### Search among crystals of space group Cm that contain arsenic for a target maximum zone-centre phonon frequency without LO shift

Runs with PET-OMat-S in UPET 0.3.1 are used to find a crystal with a maximum zone-centre phonon frequency without LO shift of 324 cm⁻¹, within 10 cm⁻¹. There are 11 crystals of space group Cm that contain arsenic to choose from, and they are calculated one at a time.

The volume per atom of each candidate is known from earlier calculations. The table lists these values.

| candidate | volume per atom (Å³) |
|---|---|
| Al3SbAsP | 24.695 |
| B3SbAsP | 14.483 |
| Ga3In2Sb3As2 | 29.791 |
| Ga3SbAsP | 24.831 |
| GaIn2As2N | 22.415 |
| Al8GaInAs10 | 24.106 |
| Ni2SbAs | 15.988 |
| In4SbAsP2 | 29.644 |
| AlIn2BiAs2 | 30.453 |
| Al5As3P2 | 22.418 |
| In3SbAsP | 30.798 |

Among crystals of space group Cm that contain arsenic, a larger volume per atom mostly goes with a lower maximum zone-centre phonon frequency without LO shift. The search uses this to pick candidates.

The search starts with In3SbAsP. The result is 282 cm⁻¹. Too low a value calls for a smaller volume per atom. The next candidate is In4SbAsP2, at 29.644 Å³. The result is 288 cm⁻¹. By a straight line through the last two points, the target lies near a volume per atom of 22.720 Å³. Of the candidates left, Al5As3P2 is closest, with 22.418 Å³. It yields 417 cm⁻¹. This result is too high. A crystal with a larger volume per atom is therefore next. This is Ga3SbAsP, with a volume per atom of 24.831 Å³. It gives 329 cm⁻¹. The target of 324 cm⁻¹ is reached within the tolerance. This crystal is the answer, found after four runs.